For TaNbO5 (C2/m), the density depends on pressure. Which value gives 5.928 g/cm³, within 0.009 g/cm³? PET-OMat-S calculations in UPET decide. Only a limited set of settings is available. It consists of 0, 2, 4 and 6 GPa.

The search begins at 4 GPa, with a result of 5.985 g/cm³. Our value is too high. Because pressure raises the density, the search moves toward 0 GPa. That run gives 5.871 g/cm³. Draw a straight line through the last two results. It hits the target at about 2.0 GPa. We run the nearest setting, 2 GPa, and get 5.929 g/cm³. This is within the tolerance. The search ends.